Using revTPSS in VASP 6.6.1, I calculate the density of states near the Fermi level of one candidate at a time, looking among 12 crystals that contain manganese for a value of 0.82 states/eV per atom within 0.03 states/eV per atom. Earlier calculations give the mean nearest-neighbour distance of each candidate:

```
candidate              mean nearest-neighbour distance (Å)
MnFeNiPt (P4mm)                                     2.5285
MnCoTe (half-Heusler)                               2.5005
MnZnTeSe (P3m1)                                     2.7214
MnAl (CsCl type)                                    2.5270
MnMo (CsCl type)                                    2.5656
MnCdTeSe (P3m1)                                     2.8142
MnAg3 (Cu3Au type)                                  2.8542
MnBi (NiAs type)                                    2.8337
MnAu3 (Cu3Au type)                                  2.8637
MnCu3 (Cu3Au type)                                  2.5682
MnPt (CsCl type)                                    2.6717
MnNi3 (Cu3Au type)                                  2.4829
```

Among crystals that contain manganese, a larger mean nearest-neighbour distance has mostly gone with a lower density of states near the Fermi level in earlier results. This guides which candidate I try next.

The search begins with MnCoTe, with a density of states near the Fermi level of 0.40 states/eV per atom.

Too low. I pick MnNi3, with a smaller mean nearest-neighbour distance of 2.4829 Å, and get 0.83 states/eV per atom.

That puts it within the tolerance of the target, so this is the crystal sought, found after two runs.